### Search over strain along [100] under uniaxial stress for a set volume per atom in Ga2SiS (I-42d)

For Ga2SiS (I-42d), at which strain along [100] under uniaxial stress does the volume per atom come to 22.37 Å³ within 0.01 Å³? This is settled by PET-OMat-S calculations in UPET. Only -1, 0, +1 and +2 % are on offer as run settings.

At -1 % the calculation returns 22.20 Å³.

Because stretching a crystal usually gives it more volume, and the current value is too low, +1 % is the setting to try next. It gives 22.37 Å³.

Inside the tolerance, so no further runs are needed. Two runs in all.